Finding a crystal with a chosen bulk modulus among crystals of space group P-3m1

The aim is to find, among 11 crystals of space group P-3m1, one whose bulk modulus comes to 221.06 GPa, within 8.00 GPa. I ran PET-MAD-S 1.6 in UPET for one candidate at a time. Here are the candidates with their mean nearest-neighbour distance, as found in earlier calculations:

```
candidate  mean nearest-neighbour distance (Å)
Ge3Se2S                                   2.77
KTlCl2                                    3.17
Li2Ag3Au3                                 2.77
AlCu2Pt                                   2.58
Sc2GaN3                                   2.19
Zr3CN2                                    2.30
Hf2MoN3                                   2.21
Mg6Te5Se                                  2.93
KTlBr2                                    3.32
KTlI2                                     3.53
SrAl2Ga2                                  2.71
```

I chose candidates using a trend from earlier results for crystals of space group P-3m1. Within this group, a larger mean nearest-neighbour distance is mostly accompanied by a lower bulk modulus.

First I calculated Hf2MoN3 and got 243.81 GPa.

Since the result was too high, the next candidate needed a larger mean nearest-neighbour distance. I chose Zr3CN2, with 2.30 Å, and got 215.39 GPa.

Since this result is within the tolerance, I stopped here. This is the crystal the search was for.